We search for the share of Se replaced by S that sets the lattice parameter a of Pb2TeSe (Cm) to 23.0892 Å within 0.0200 Å. Each run uses r2SCAN in VASP. Calculations are available only at 0, 33.3, 66.7 and 100 %.

The first run, at 0 %, gives 23.3450 Å.

A value that is too high results from the first, extreme setting. Only the settings on one side stay in play. 66.7 % follows and gives 23.0796 Å.

The target, 23.0892 Å, is thus met within the tolerance. In total the search took two runs.